We want the pressure at which InAs (zinc blende) has a volume per atom of 27.88 Å³, to within 0.09 Å³. To find it we run PET-MAD-S 1.6 in UPET 0.3.1 at several settings. Calculations can be done at 0, 1, 2, 3 and 4 GPa, and at no other setting.

The first run, at 0 GPa, gives 28.41 Å³. Our last value was too high, and since pressure lowers the volume per atom, we know where to look next. The run at 1 GPa gives 27.92 Å³. The result lies within the tolerance, and we stop the search at this point.